**Searching point defects in crystals that contain antimony for a target defect formation energy**

Here we go through 16 point defects in crystals that contain antimony, calculating the defect formation energy of one at a time with PBE+D3(BJ) in VASP, until one reaches 2.50 eV within 0.10 eV.

The table below lists the maximum shift of a host atom of each candidate, taken from earlier calculations.

| candidate | crystal structure | defect | max. shift of a host atom (Å) |
|---|---|---|---|
| Sb6Te8Se | Cm | Te vacancy (site 4 of 5), cell of 29 atoms | 0.27 |
| SbSeI | Pnma | I vacancy, cell of 23 atoms | 0.21 |
| BiSb3Te3S3 | Cm | Bi-on-Te antisite (5-fold site), cell of 30 atoms | 0.09 |
| Bi2SbTe3 | P3m1 | Sb-on-Bi antisite (site 4 of 4), cell of 36 atoms | 0.06 |
| Sb2TeSe2 | R-3m | Te-on-Se antisite, cell of 35 atoms | 0.06 |
| ScSb3Te2Se4 | R3m | Sb interstitial, cell of 31 atoms | 0.36 |
| TaSbSe2S2 | P-6m2 | Sb-on-Se antisite, cell of 24 atoms | 0.46 |
| ScSb3Te6 | R3m | Te vacancy (site 3 of 6), cell of 29 atoms | 0.32 |
| Bi5SbTe9 | Cm | Te vacancy (site 2 of 6), cell of 29 atoms | 0.45 |
| Hg2Sb2Te5 | P-3m1 | Te vacancy (next to 3 Sb), cell of 35 atoms | 0.31 |
| Sb2TeSeS | R3m | Se-on-Sb antisite (6-fold site), cell of 35 atoms | 0.13 |
| Bi2Sb2Te3Se3 | C2/m | Bi-on-Sb antisite, cell of 30 atoms | 0.09 |
| Sb4Te3S3 | R3m | S vacancy (site 2 of 3), cell of 29 atoms | 0.20 |
| InSb3S6 | R3m | S vacancy (site 1 of 6), cell of 29 atoms | 0.17 |
| Bi2Sb2Se3S3 | R3m | Se vacancy (site 2 of 3), cell of 29 atoms | 0.38 |
| Sb2Te3 | R-3m | Te interstitial, cell of 36 atoms | 1.40 |

The choice is guided by a trend seen in earlier results for point defects in crystals that contain antimony: a larger maximum shift of a host atom mostly means a higher defect formation energy.

The first candidate is the Bi-on-Te antisite in BiSb3Te3S3, and its defect formation energy comes out as 0.64 eV. This is too low, so we go to a crystal with a larger maximum shift of a host atom: the Sb-on-Se antisite in TaSbSe2S2, whose maximum shift of a host atom is 0.46 Å. It gives 1.08 eV. Too low, so we pick a larger maximum shift of a host atom. For the Te interstitial in Sb2Te3, with 1.40 Å, we get 2.57 eV. The search ends here, since this crystal is the one sought.